For FeCo4 (I4/mmm), a transverse strain of 0.51 % is targeted, with a tolerance of 0.06 %. The strain along [100] under uniaxial stress is varied, and each setting is calculated with PBEsol in VASP. The available runs cover the settings -2, -1, +1 and +2 %. No other setting can be run.

At +2 %, the result is -0.57 %. The value obtained so far was too low. It is known that a crystal that is stretched in one direction usually shrinks across it. The next run therefore used -1 %, on the side this points to. It gave 0.27 %.

Following a straight line through the two latest results, the target should lie near -1.9 %. The run is made at -2 % and yields 0.53 %. At -2 %, the value 0.53 % lies within the tolerance. The search ends after three runs.